The question is which strain along [0001] under uniaxial stress brings the volume per atom of SiSnC2 (P3m1) to 12.95 Å³, within 0.01 Å³. Calculations with PET-MAD-S 1.6+D3(BJ) in UPET answer it. The available settings are -3, -2, -1 and 0 %. No others can be run.

The search starts at 0 %. The result is 13.04 Å³. So far the result is too high. Since stretching a crystal usually gives it more volume, the next setting is −2 %. It gave 12.86 Å³. A straight line through the last two results points to roughly −1.0 %. The next run uses −1 %, the nearest setting. It yields 12.95 Å³. This is close enough to 12.95 Å³. The search is complete.